### Tuning the mean nearest-neighbour distance of AlCuTe2 (P3m1) through the biaxial strain in the (0001) plane

Using VASP 6.6.1 at the PBEsol level, I search for the biaxial strain in the (0001) plane that brings the mean nearest-neighbour distance of AlCuTe2 (P3m1) to 2.5443 Å, with a tolerance of 0.0010 Å. Calculations were feasible at -1, -0.5, 0, +0.5 and +1 % and at no other setting.

A first calculation at 0 % results in 2.5502 Å.
At this point my result was too high. It is known that stretching a crystal usually moves its atoms apart, so the next setting I chose was -1 %, and it yielded 2.5398 Å.
The last two runs, joined by a straight line, put the target at roughly -0.57 %. At -0.5 %, the nearest available setting, I find 2.5449 Å.
This is close enough to 2.5443 Å to meet the tolerance, and I stopped there.